Matching a required longitudinal speed of sound within crystals of space group P3m1

The task is to find which of 12 crystals of space group P3m1 has a longitudinal speed of sound of 8.44 km/s, within 0.10 km/s. We calculate the longitudinal speed of sound one candidate at a time with PET-OMat-S in UPET.

We have the mean atomic mass for all candidates in advance, as listed here.

| candidate | mean atomic mass (u) |
|---|---|
| Cr2W2PN3 | 68 |
| ZnCd3Te4 | 114 |
| VCrMo4N6 | 48 |
| TiNbN | 52 |
| AlInSbN | 69 |
| CoNiSn | 79 |
| TiTaNbN3 | 61 |
| AlCoAg | 65 |
| TaNbCrMoC2 | 74 |
| Ga3InSb4 | 101 |
| Ta2WMoP4 | 96 |
| NiRhRu2 | 91 |

Within crystals of space group P3m1, a higher mean atomic mass mostly means a lower longitudinal speed of sound, as earlier results show. This trend steers the selection.

1. We start with TiNbN, which gives 6.96 km/s.
2. The value undershoots, so we select VCrMo4N6, whose mean atomic mass of 48 u is lower. This gives 8.48 km/s.

That value meets the target, which identifies this crystal and ends the search.